# Finding the biaxial strain in the (100) plane at which Si3Ge5 (Pmm2) reaches a target strain normal to the plane

We want a strain normal to the plane of -0.436 % for Si3Ge5 (Pmm2), within 0.060 %. The setting to change is the biaxial strain in the (100) plane. All runs are PET-OMat-S calculations in UPET 0.3.1. The available settings are -1.5, -0.75, +0.75 and +1.5 %. Runs at any other setting are not possible.

We start at +0.75 %. The result is -0.294 %. With the value too high, and knowing that a crystal that is stretched in a plane usually gets thinner across it, we choose +1.5 %. This run gives -0.576 %. No setting meets the target. The target of -0.436 % lies between the results for +0.75 % and +1.5 %, which are neighbours. Neither result is within the tolerance. The closest is +1.5 %, with -0.576 %. A straight line between the two results reaches -0.436 % at about +1.13 %.